The maximum atomic spin moment of crystals that contain tin: a screening study

PBE+U calculations in VASP, done one candidate at a time, are used to find which of 14 crystals that contain tin has a maximum atomic spin moment within 0.20 μB of 7.18 μB. For each candidate, the volume per atom is available from earlier calculations:

| candidate | structure | volume per atom (Å³) |
|---|---|---|
| Li2Gd3Au7Sn2 | Pnnm | 21.26 |
| Mn3SnO7 | P2_1/m | 11.36 |
| EuCo6Sn6 | P6/mmm | 16.89 |
| Gd5SnPb3 | P6_3/mcm | 29.54 |
| SrMnSnO4 | P2_12_12_1 | 16.49 |
| CrSnO2F2 | C2/c | 14.39 |
| La3V5SnO14 | C2 | 14.13 |
| Sr2EuAu8Sn3 | Pnnm | 23.88 |
| Na2CoSnO4 | Pc | 15.24 |
| Y4V3SnO14 | R-3m | 12.09 |
| MnSnBO4 | Pnma | 13.18 |
| Li4Mn5Sn3O16 | Cm | 11.40 |
| Fe2AgSnF9 | C2/c | 14.33 |
| NiSn3O2F10 | C2/m | 13.60 |

Earlier results for crystals that contain tin show that those with a larger volume per atom mostly have a larger maximum atomic spin moment, and we use this to guide the choice.

Starting with Fe2AgSnF9, we obtain 4.41 μB. The value is too low. Li2Gd3Au7Sn2, whose volume per atom is larger at 21.26 Å³, comes next and gives 6.94 μB. We next take Sr2EuAu8Sn3, whose volume per atom of 23.88 Å³ is closest to the linear estimate of 21.92 Å³ from the last two results. It gives 6.74 μB. The result for Sr2EuAu8Sn3 moved away from the target, against the rule of thumb, so the volume per atom is not the only factor. We continue the search. Because the last result is too low, the next choice is Gd5SnPb3, a crystal with a larger volume per atom (29.54 Å³). It gives 7.12 μB. With this result inside the tolerance, the search stops here, after four runs.